Here we search for the biaxial strain in the (100) plane that gives ZrSnSe4 (Imma) a volume per atom of 28.120 Å³, within 0.060 Å³, using PBE in VASP 6.6.1. Only the settings -1, 0, +1 and +2 % are available for runs.

Start with 0 %: the result is 27.737 Å³. The value is too low. Since stretching a crystal usually gives it more volume, the next setting to try is +2 %, which gives 28.516 Å³.

From the last two runs, a linear estimate puts the target at about +1.0 %. At +1 %, the nearest available setting, the result is 28.125 Å³. That is close enough to 28.120 Å³, so we stop.

The runs described above appear below in the same order as they were made.

```
strain (%)  volume per atom (Å³)
0                         27.737
2                         28.516
1                         28.125
```